At what biaxial strain in the (001) plane does the band gap of SiO2 (I-42d) come to 6.423 eV, within 0.020 eV? The runs below, done with r2SCAN in VASP, answer this. I should say that runs are possible at -3, -1.5, 0, +1.5 and +3 % and at nothing in between.

I started at 0 %, which gave 6.526 eV. That is too high, and from one run alone it isn't clear which way to go, so the second run was at -3 %. It gave 6.690 eV. A linear estimate from the last two runs gives about +1.9 %. The next run was therefore at +1.5 %, the nearest available setting, with a result of 6.433 eV. That meets the target within the tolerance, so there was no need to go further. In all, the search used three runs.

I have collected all of these runs in the table below, kept in the order in which they were made.

| strain (%) | band gap (eV) |
|---|---|
| 0 | 6.526 |
| -3 | 6.690 |
| 1.5 | 6.433 |